Target: transverse strain of Sc2InN3 (P-3m1) equal to −0.18 %, tolerance 0.04 %. Variable: strain along [0001] under uniaxial stress. Method: PBEsol. Program: SIESTA 5.4.2. Runs are available only at the following settings: -2, -1, +1 and +2 %.

First run: setting +2 %, result −0.37 %. The current result is too low. It is known that a crystal that is stretched in one direction usually shrinks across it. Accordingly, −1 % is chosen next. Result: 0.20 %.

Assuming a linear dependence between the last two runs gives +1.0 %. The closest setting available, +1 %, yields −0.19 %. This is within the tolerance, and the search ends.

The table records each run in the sequence in which it was performed.

\begin{tabular}{lr}
\hline
strain (\%) & transverse strain (\%) \\
\hline
2 & -0.37 \\
-1 & 0.20 \\
1 & -0.19 \\
\hline
\end{tabular}